### How the biaxial strain in the (001) plane can be chosen to give Ni2Cu3 (C2/m) a required strain normal to the plane

In this example we ask at which biaxial strain in the (001) plane the strain normal to the plane of Ni2Cu3 (C2/m) reaches -1.18 %, within 0.20 %. We answer the question with calculations using MACE-MPA-0 in MACE. Only the settings -2, -1, +1 and +2 % are available for the calculations.

At -1 %, the calculated value is 1.07 %. The value so far is too high. We know that a crystal that is stretched in a plane usually gets thinner across it, so the next setting to try is +1 %. It gives -1.10 %. The value agrees with the target of -1.18 % within the tolerance, which concludes the search after two runs.